Our question concerns Ta2Mo2Se3S5 (Pm): for which biaxial strain in the (001) plane is its volume per atom equal to 19.31 Å³, within a tolerance of 0.03 Å³? We answer it by calculation, using VASP 6.6.1 with PBE+D3(BJ). The available settings are limited to -1, -0.5, 0, +0.5 and +1 %, and the answer must be sought among these.

To begin with, we try -1 %, and the result is 18.65 Å³. The value so far is too low. We know that stretching a crystal usually gives it more volume, so the next setting to try is 0 %. It gives 18.98 Å³. The last two runs define a straight line, which crosses the target at approximately +1.00 %. At the nearest available setting, +1 %, we obtain 19.30 Å³. This is within the tolerance of the target, so the search ends here after three runs.

To close this part, the runs are shown once more in a single table, in the order in which they were done.

```
strain (%)  volume per atom (Å³)
-1                         18.65
0                          18.98
1                          19.30
```